We search 11 crystals of space group R-3m for one with a formation energy of -2.60 eV/atom, within 0.08 eV/atom, and calculate the formation energy with SevenNet-0+D3(BJ) in SevenNet for one candidate at a time.

The following table collects the volume per atom of the candidates from earlier calculations.

\begin{tabular}{lr}
\hline
candidate & volume per atom (Å³) \\
\hline
Cs2CdS2O6 & 17.34 \\
BiSbTe3 & 32.42 \\
Al4C3 & 11.38 \\
Sc4AlN5 & 10.54 \\
GaGeTe & 28.12 \\
KNa4CuSb2 & 26.27 \\
Cs2O & 35.03 \\
In4SiGe3O14 & 10.51 \\
SrZr2Nb2Pb2O12 & 14.45 \\
ZrGeO4 & 10.18 \\
NaTlF2 & 16.43 \\
\hline
\end{tabular}

The choice follows a trend from earlier results for crystals of space group R-3m: where the volume per atom is larger, the formation energy is mostly higher. Our first calculation, for NaTlF2, yields a formation energy of -2.21 eV/atom. Too high. We therefore turn to SrZr2Nb2Pb2O12, whose volume per atom is smaller at 14.45 Å³, and obtain -2.61 eV/atom. This is the crystal in question, and the search ends after two runs.